Calculations with PBE+D3(BJ) in Quantum ESPRESSO 7.5 are run on 9 crystals that contain silver, one after the other, until one has a band gap of 0.4 eV within 0.1 eV. Structures were taken from an earlier relaxation with r2SCAN.

For each candidate, the mean atomic mass is known in advance. The values are:

| candidate | structure | mean atomic mass (u) |
|---|---|---|
| InAgBr4 | P2_1/c | 90.4 |
| AgPS3 | C2/m | 47.0 |
| Ag2CO3 | P6_3/mmc | 46.0 |
| Ag3Bi2SbTe6 | P-3m1 | 135.7 |
| Ag3Bi2SbS6 | P-3m1 | 88.0 |
| BaLaAgTeO6 | F-43m | 60.8 |
| Ag2SbPS6 | Cm | 56.1 |
| In8CuAg3 | C222 | 108.8 |
| RbIn2AgBr8 | P-1 | 88.5 |

The choice is guided by earlier results for crystals that contain silver. In these, the band gap is mostly smaller where the mean atomic mass is higher.

Ag3Bi2SbTe6 is calculated first. The band gap is 0.0 eV. Too low. Next is In8CuAg3, whose mean atomic mass is lower at 108.8 u. The result is 0.0 eV. The result falls short of the target. We move to Ag3Bi2SbS6, with a lower mean atomic mass of 88.0 u, and get 0.2 eV. A straight line through the last two results puts the target at a mean atomic mass of about 67.2 u. Of those left, BaLaAgTeO6 is nearest, with 60.8 u. It gives 0.4 eV. This crystal is the one that was looked for.